Finding the thickness of a film with (110) faces that gives TiSi (Pnma) a wanted density of states near the Fermi level

Using vdW-DF-cx in SIESTA 5.4.2, the density of states near the Fermi level of TiSi (Pnma) is calculated at several values of the thickness of a film with (110) faces until it comes to 0.582 states/eV per atom, within 0.020 states/eV per atom. Before these calculations, the structures had been relaxed with r2SCAN. The calculations are limited to 4.7, 6.3, 7.9 and 9.5 Å, and no other settings are possible.

Run 1 is at 6.3 Å. It gives 0.784 states/eV per atom. The result lies above the target. To find the direction, a second point is calculated at 9.5 Å. It gives 0.569 states/eV per atom. With this, the target 0.582 states/eV per atom is met within the tolerance. The search is complete.